At which biaxial strain in the (001) plane does the in-plane stress of WMo (Cmme) reach 6.64 GPa, within 0.80 GPa? Calculations with EAM in LAMMPS answer this. The search is limited to the settings -1.5, -0.75, +0.75 and +1.5 %, since runs are possible there and nowhere else.

A first run at −1.5 % gives −8.25 GPa. The current result is too low, and more stretching needs more tensile stress. The search therefore continues with −0.75 %, which gives −3.97 GPa.

That step went the right way, though not far enough. A run at +1.5 %, further in the same direction, gives 7.04 GPa. That meets the target within the tolerance, so the search finishes with three runs.